## Determination of the biaxial strain in the (100) plane at which PbS2 (I4/mcm) attains a prescribed band gap

The aim is to find the biaxial strain in the (100) plane that brings the band gap of PbS2 (I4/mcm) to 0.28 eV, within 0.01 eV. This is done by a sequence of calculations with r2SCAN in GPAW. The settings open to calculation are restricted to -0.5, 0, +0.5 and +1 %.

The first run, at 0 %, gives 0.23 eV.

Because the value is too low and the direction of the required change is not yet known, a second calculation is performed at +0.5 %. The result is 0.28 eV. With this result the target of 0.28 eV is reached within the tolerance, and the search is ended.